**The net spin moment per atom across crystals that contain manganese: finding a match to a target**

Among 9 crystals that contain manganese, we look for one with a net spin moment per atom of 1.23 μB, within 0.04 μB. Each candidate is calculated in turn, using TM in VASP 6.6.1.

The mean nearest-neighbour distance of each candidate is known from earlier calculations and is listed below.

```
candidate	mean nearest-neighbour distance (Å)
MnTe (zinc blende)	2.721
MnAlCo2 (Heusler)	2.439
MnAlNi2 (Heusler)	2.477
MnCo2Si (Heusler)	2.412
SrMnSeO6 (P312)	1.903
MnAl (CsCl type)	2.528
MnCd2 (P4/mmm)	2.757
SrMnSO6 (P312)	1.794
MnSn2 (P4/mmm)	2.760
```

We choose with a rule drawn from earlier results for crystals that contain manganese: a larger mean nearest-neighbour distance mostly means a larger net spin moment per atom.

Our first choice is SrMnSeO6. Its net spin moment per atom is 0.33 μB. That is too low, so next we take a crystal with a larger mean nearest-neighbour distance: MnCo2Si, whose mean nearest-neighbour distance is 2.412 Å. It gives 1.25 μB. This is the crystal we were looking for, and the search ends here.